# Pressure required for a target product of resistivity and mean free path of CoPtO2 (R-3m)

The pressure is sought at which CoPtO2 (R-3m) has a product of resistivity and mean free path of 19.846 ×10⁻¹⁶ Ω m² within 0.060 ×10⁻¹⁶ Ω m². Each run is a PBEsol calculation in Quantum ESPRESSO 7.5. Calculations are available only at 0, 1.5, 3 and 4.5 GPa.

The first run, at 0 GPa, gives 20.993 ×10⁻¹⁶ Ω m². The first run used an extreme setting and gave a value that is too high, which leaves settings on one side only. The next is 1.5 GPa, giving 20.599 ×10⁻¹⁶ Ω m². The last two runs, joined by a straight line, reach the target at about 4.4 GPa. The run at 4.5 GPa, the nearest setting, yields 19.863 ×10⁻¹⁶ Ω m². The target 19.846 ×10⁻¹⁶ Ω m² is met within the tolerance, which ends the search after three runs.